## Finding the right pressure for a chosen volume per atom in ZnF2 (rutile)

At which pressure does the volume per atom of ZnF2 (rutile) reach 10.91 Å³, within 0.05 Å³? Calculations with PBEsol in VASP can answer this. Runs were possible at a fixed set of settings only. These were 0, 3, 6, 9 and 12 GPa.

The search begins at 0 GPa, with a result of 11.66 Å³.
The search tries 6 GPa next and gets 11.11 Å³. The reason for this choice is simple. The value was too high, and pressure lowers the volume per atom.
A linear estimate from the last two results points to about 8.2 GPa. We run the closest setting, 9 GPa, and get 10.89 Å³.
That meets the target of 10.91 Å³, so the search is over.